Finding the biaxial strain in the (0001) plane that sets the volume per atom of Ti2CN (R-3m)

For Ti2CN (R-3m), the biaxial strain in the (0001) plane is changed until the volume per atom is 9.483 Å³, within 0.020 Å³. All runs are done with GFN1-xTB in tblite. Only the values -3, -2, -1 and 0 % can be sampled in the calculations.

The search begins at 0 %, which gives 9.527 Å³. The value is too high at this point. We moved to -1 %, since stretching a crystal usually gives it more volume. The new value is 9.412 Å³. None of the available settings fits. The target of 9.483 Å³ lies between the results of the neighbouring settings -1 % and 0 %. Neither is close enough. The best is 0 %, which gives 9.527 Å³. By a straight line, the target would be reached at about -0.4 %.